Films with (11-20) faces: selection of a candidate by ionisation energy

The question addressed is which of 8 films with (11-20) faces reaches an ionisation energy of 6.001 eV, within 0.080 eV. The ionisation energy is obtained candidate by candidate from PBE calculations in VASP 6.6.1.

The table below lists the band gap of the candidates, taken from earlier calculations.

```
candidate            crystal structure    film  band gap (eV)
Zn2Hg3Te3Se2(11-20)                R3m   8.9 Å          0.903
MgZnSe2(11-20)                     R3m   4.1 Å          2.725
GaAuTeS(11-20)                     R3m   4.3 Å          1.827
BaCuP(11-20)                  P6_3/mmc   6.3 Å          0.358
LiAlO2(11-20)                     R-3m   4.2 Å          2.484
Mg2ZnHgTe4(11-20)                  R3m  11.4 Å          1.357
ZrHfNi2Sn2(11-20)                  R3m   4.3 Å          0.278
Al2GaSb3(11-20)                   P3m1   4.4 Å          1.292
```

The choice of candidates is guided by earlier results for films with (11-20) faces, in which a larger band gap mostly accompanies a higher ionisation energy.

BaCuP(11-20) is calculated first. Its ionisation energy is 3.183 eV. The value is below the target. A larger band gap is therefore sought, and MgZnSe2(11-20) (2.725 eV) is calculated next, giving 6.116 eV. The last two results, joined by a straight line, point to a band gap of about 2.632 eV. Calculation for the nearest remaining candidate, LiAlO2(11-20) with 2.484 eV, returns 5.254 eV. The screening stops here without a result. Taken together, the computed values and the selection rule indicate a band gap between 2.484 eV and 2.725 eV for the wanted crystal, and none of the candidates still untried lies in that range. The value closest to the target of 6.001 eV was 6.116 eV, obtained for MgZnSe2(11-20).